Here is how I searched 15 crystals of space group P2_1/m for a shear modulus of 13 GPa, to within 3 GPa. Each candidate was calculated separately with SevenNet-l3i5 in SevenNet. For each candidate, the volume per atom is known from calculations done before:

| candidate | volume per atom (Å³) |
|---|---|
| GeSn2N4 | 15.769 |
| Ni2SiGe | 12.860 |
| MoTeO6 | 14.321 |
| ZrGeO4 | 11.982 |
| In2NiPd | 17.710 |
| CoPtSi2 | 13.488 |
| HfTi2N3 | 10.349 |
| BaCNClO | 20.268 |
| MnCoB2 | 8.040 |
| VCo2PtSi2 | 12.305 |
| Hf2GeN4 | 14.921 |
| MgMnCo2Ag2 | 14.593 |
| Pt2SiGe | 16.277 |
| VCo2PdSi2 | 12.417 |
| PdPtSi2 | 15.326 |

For crystals of space group P2_1/m, previous results suggest that a larger volume per atom tends to mean a lower shear modulus, and I picked candidates accordingly.

The first crystal I calculated was HfTi2N3, which gave 131 GPa.

The result exceeded the target, and a candidate with a larger volume per atom was chosen, BaCNClO at 20.268 Å³. This gave 14 GPa.

That makes this the crystal I was after, matching 13 GPa closely enough.